Screening crystals that contain indium for a target value of band gap

We seek, among 12 crystals that contain indium, a crystal with a band gap of 0.94 eV to within 0.08 eV. Each candidate is calculated in turn with PBEsol, using GPAW. The crystal structures used here had been relaxed beforehand with PBE. The mean atomic mass is already known for every candidate and is listed in the table below.

\begin{tabular}{lrr}
\hline
candidate & structure & mean atomic mass (u) \\
\hline
TaVIn2O8 & Amm2 & 49 \\
Ga2In2Te3Se & Fmm2 & 104 \\
ScAl2In2N5 & C2/m & 40 \\
GaInGeS4 & I-4m2 & 55 \\
Sc2Al2GaInN6 & Amm2 & 34 \\
Y2GaInO6 & P-6m2 & 46 \\
In3SbAsP & P3m1 & 95 \\
Al2GaInSb4 & Cm & 91 \\
ScAl2InN4 & Pm & 34 \\
AlGaInP3 & P3m1 & 51 \\
GaIn2AsN2 & P3m1 & 67 \\
AlIn5N6 & P3m1 & 57 \\
\hline
\end{tabular}

Earlier results for crystals that contain indium show that those with a higher mean atomic mass mostly have a smaller band gap. This guides the choice among the candidates. Taking TaVIn2O8 as the first candidate, we obtain a band gap of 3.05 eV. To bring the result down, a crystal with a higher mean atomic mass is chosen, namely In3SbAsP at 95 u, and it yields 0.00 eV. To raise the result, a crystal with a lower mean atomic mass is chosen, namely GaIn2AsN2 at 67 u, and it yields 0.00 eV. As the last result is too low, we move to AlGaInP3, whose mean atomic mass is lower at 51 u, and obtain 0.97 eV. With this value inside the tolerance, the crystal in question has been found.